We have been determining, by calculation with r2SCAN in the unnamed code, which biaxial strain in the (001) plane gives Ta6NbC7 (Immm) a density of 13.57 g/cm³ to within 0.02 g/cm³. Our runs are restricted to -1, -0.5, 0, +0.5 and +1 %, which means any answer must come from among these points.

A first run at +1 % yielded 13.27 g/cm³. Since stretching a crystal usually lowers its density, and the value found so far was too low, the search shifted to +0.5 %, where the result was 13.37 g/cm³. Following a straight line through the previous two results, we expected to meet the target at about −0.50 %. The closest available setting, −0.5 %, gave 13.56 g/cm³. That is close enough to the target of 13.57 g/cm³, and no further runs were needed.